The goal is to find the pressure that brings the mean nearest-neighbour distance of ZnNiSn2 (P-3m1) to 2.5222 Å, with a tolerance of 0.0020 Å. Each run is an LDA calculation in CP2K 2026.2. Keep in mind that runs exist for 0, 2.5, 5 and 7.5 GPa only.

Our first run is at 2.5 GPa. The result is 2.5050 Å. So far the value is too low. Since pressure usually brings the atoms closer together, the next run uses 0 GPa, which gives 2.5232 Å. This is within the tolerance, so the search ends here. For exactly 2.5222 Å, interpolating between the runs gives a setting of about 0.14 GPa.